Searching crystals of three elements for a chosen minimum direct gap

Question: which of 14 crystals of three elements has a minimum direct gap of 1.10 eV, within 0.20 eV? We calculate the minimum direct gap one candidate at a time, using GLLB-SC in GPAW 26.7.0. Structure relaxation was done separately, with PBEsol.

The table below gives the known mean atomic mass of each candidate.

| candidate | structure | mean atomic mass (u) |
|---|---|---|
| RbBiS2 | R-3m | 89.6 |
| Rb2MoO4 | C2/m | 47.3 |
| K3IO | Pm-3m | 52.0 |
| Al3BN4 | C2/m | 18.5 |
| ZnCd2Se3 | P3m1 | 87.9 |
| MgSiSb2 | I-42d | 74.0 |
| Si3GeO8 | P-4 | 23.7 |
| GaHO2 | Pmn2_1 | 25.7 |
| AlB3N4 | P3m1 | 14.4 |
| HfTi3O8 | Immm | 37.5 |
| HgPbSe2 | P3m1 | 141.4 |
| Al4Sb3P | P-4m2 | 63.0 |
| ZrTiS4 | P2_1/m | 44.6 |
| Mg3ZnO4 | Pm-3m | 25.3 |

Earlier results for crystals of three elements show a trend. Those with a higher mean atomic mass mostly have a smaller minimum direct gap. We use this to guide the choice. The search begins with RbBiS2, which gives 3.07 eV. Since the value is too high, we look for a higher mean atomic mass. HgPbSe2 has 141.4 u. It gives 1.22 eV. This crystal matches the target within the tolerance. The search is done.